The pressure at which CoCu (Cmmm) has a volume per atom of 11.01 Å³ (tolerance 0.05 Å³) is determined from a series of MACE-MPA-0 calculations with MACE 0.3.16. Calculations are available only at 0, 5, 10 and 20 GPa.

Starting at 0 GPa, the value obtained is 11.57 Å³. It is known that pressure lowers the volume per atom. As the value so far is too high, the search continued with 5 GPa. The result was 11.27 Å³. The straight line through the previous two results meets the target at roughly 9.3 GPa, so the next run is at 10 GPa, the closest setting available. It gives 11.01 Å³. This satisfies the tolerance for the target value 11.01 Å³, and the search ends after three runs.